Among 12 crystals of space group Pmm2, we seek a crystal whose density of states near the Fermi level equals 0.554 states/eV per atom to within 0.007 states/eV per atom. Candidates are calculated one after the other with PBE, using GPAW. All calculations use structures relaxed beforehand with r2SCAN.

Known values of the mean atomic mass for the candidates are as follows.

| candidate | mean atomic mass (u) |
|---|---|
| Ti3NbSi2Ge2 | 54.7 |
| TiAl3 | 32.2 |
| ZrHfTa2Si4 | 93.0 |
| TiVSi2 | 38.7 |
| Ti3MoSi2Ge2 | 55.1 |
| TiMoSi2 | 50.0 |
| NbWSiC | 79.2 |
| Zr2TiNbSi2C2 | 50.4 |
| Ti2TaNbSi4 | 60.2 |
| SiGeSn2 | 84.5 |
| TaWSiC | 101.2 |
| TiTaSi2 | 71.2 |

Among crystals of space group Pmm2, a higher mean atomic mass has mostly gone with a lower density of states near the Fermi level in earlier results, and the choice is made accordingly. TaWSiC is calculated first and gives 0.425 states/eV per atom. Since the value is too low, the search moves to a lower mean atomic mass and takes NbWSiC (79.2 u), which yields 0.461 states/eV per atom. Being below the target, the result points to a crystal with a lower mean atomic mass. For Ti2TaNbSi4, with 60.2 u, the calculation gives 0.550 states/eV per atom. Since this crystal matches the target of 0.554 states/eV per atom, the search concludes with it.